Finding a crystal with the required minimum direct gap among crystals that contain lead

The minimum direct gap is to be 3.8 eV, within 0.1 eV, for one of 8 crystals that contain lead. Candidates are calculated singly with HSE06, using VASP. Before these calculations, the structures were relaxed with PBEsol. Each candidate's mean atomic mass is already available and is listed here.

| candidate | structure | mean atomic mass (u) |
|---|---|---|
| SnPb4Te5 | I4/mmm | 159 |
| ZnHg2PbTe4 | Pmm2 | 148 |
| SrTiSnPbO6 | P4mm | 56 |
| MgPbS2 | P3m1 | 74 |
| ZnPb4TeSe4 | P3m1 | 134 |
| CaPbS2 | R-3m | 78 |
| CdPbTe2 | P3m1 | 144 |
| HfTi2Pb3O9 | P4mm | 69 |

Earlier results suggest that, for crystals that contain lead, a higher mean atomic mass usually comes with a smaller minimum direct gap, so we choose accordingly.

Candidate 1 is SnPb4Te5, with a minimum direct gap of 0.7 eV.

Too low. We therefore take HfTi2Pb3O9, whose mean atomic mass is lower (69 u), and obtain 3.3 eV.

A linear estimate from the last two results gives a mean atomic mass of roughly 52 u. The closest remaining candidate is SrTiSnPbO6, at 56 u, which gives 4.1 eV.

Result: no crystal found. On the evidence so far and the rule behind the search, the mean atomic mass of the crystal sought is expected to lie between 56 u and 69 u. The remaining candidates all fall outside this range. For reference, the closest value was 4.1 eV, obtained for SrTiSnPbO6.